# CaCrO4 (I4_1/amd): reaching a set mean nearest-neighbour distance by adjusting biaxial strain in the (001) plane

The question for CaCrO4 (I4_1/amd) is at which biaxial strain in the (001) plane its mean nearest-neighbour distance reaches 1.7934 Å, within 0.0010 Å. I am answering it with PET-OMat-S calculations in UPET 0.3.1. I have set up calculations at -1.5, -0.75, 0, +0.75 and +1.5 % only. Settings between these values are not possible.

I started at 0 %, which gives 1.7860 Å. The value so far was too low. Since stretching a crystal usually moves its atoms apart, I moved to +0.75 %, on the side this points to, and obtained 1.7909 Å. The change was in the right direction but too small. At +1.5 %, further along, the result is 1.7958 Å. The search stops here without success. Between the neighbouring settings +0.75 % and +1.5 %, the result passes the target of 1.7934 Å, but neither of them comes within the tolerance. Of the two, +1.5 % is closer, giving 1.7958 Å. Linear interpolation between their results puts the target at about +1.13 %.